### Using the share of Ga replaced by Al to reach a given volume per atom for GaInCu2O4 (P-3m1)

At what share of Ga replaced by Al does the volume per atom of GaInCu2O4 (P-3m1) reach 13.514 Å³, to within 0.030 Å³? We answer this with calculations using BLYP in SIESTA 5.4.2. Calculations can only be run at the following settings: 0, 33.3, 66.7 and 100 %.

Starting at 100 %, we obtain 12.827 Å³. At the extreme setting the value is too low. With no setting further out to try, the search has to continue on the opposite side, and 66.7 % is the next candidate. Its result is 13.066 Å³. From a straight line through the two most recent points, the target lies near 4 %. At 0 %, the nearest available setting, the result is 13.527 Å³. This is within the tolerance, so the search stops here.